We want the biaxial strain in the (111) plane at which LuAu (CsCl type) has a volume per atom of 21.175 Å³, within 0.030 Å³. To find it, runs are made with r2SCAN in VASP. The choice of settings is limited to -3, -2, -1 and 0 %, and no further values can be calculated.

A first calculation at 0 % yields 21.591 Å³. As things stand the result is too high. We know that stretching a crystal usually gives it more volume, and this points towards −1 %. That setting gives 21.358 Å³.

A linear estimate from the last two runs puts the target at roughly −1.8 %. We therefore run at −2 %, the closest available setting, and obtain 21.155 Å³. The value lies inside the tolerance, so the search finishes with three runs.